Which of 10 crystals that contain sulfur has a Young's modulus of 110 GPa, within 3 GPa? You calculate the Young's modulus for one candidate at a time with PET-OMAD-S+D3(BJ) in UPET 0.3.1. We start from known values. The next table gives the volume per atom of each candidate from earlier work.

```
candidate      structure  volume per atom (Å³)
Mg2SeS             P-4m2                  23.5
Cd4SeS3             P3m1                  24.8
Mo4TeSe3S4          P3m1                  17.9
Al2SeS            P6_3mc                  21.9
WMo3S8             P-6m2                  16.3
Mo4Te5S3              Pm                  20.7
Zn7Se3S4             R3m                  19.9
Mo4Te2Se5S            Pm                  19.4
Bi2Sb2Te2Se3S        R3m                  26.8
SiGe3Se4S4            P1                  22.6
```

We pick candidates with a simple rule that holds for crystals that contain sulfur: a larger volume per atom usually comes with a lower Young's modulus.

The first candidate is Mg2SeS, and its Young's modulus comes out as 37 GPa. To raise the value, you take WMo3S8, with a smaller volume per atom (16.3 Å³), and obtain 129 GPa. A straight line through the two latest results reaches the target at a volume per atom of about 17.8 Å³. The best match left is Mo4TeSe3S4 (17.9 Å³), and it yields 116 GPa. The last two points suggest, on a straight line, a volume per atom of roughly 18.6 Å³. Among the remaining crystals Mo4Te2Se5S is closest, at 19.4 Å³. Its result is 108 GPa. That matches the target of 110 GPa, and the search ends after four runs.